# Tuning the density of Hf2NbMoN4 (P-6m2) by biaxial strain in the (0001) plane

The study seeks the biaxial strain in the (0001) plane at which Hf2NbMoN4 (P-6m2) has a density of 11.53 g/cm³, within 0.01 g/cm³. We run PBEsol in VASP to find it. Runs are available at -0.5, 0, +0.5 and +1 % and at no other setting.

We start at 0 % and obtain 11.68 g/cm³. The value so far is too high. Since stretching a crystal usually lowers its density, the search moves to +0.5 %, which gives 11.61 g/cm³.

The linear estimate from the last two runs points to about +1.07 %, so we run at +1 %, the closest available setting. It yields 11.53 g/cm³. The value is close enough to the target, so the search concludes after three runs.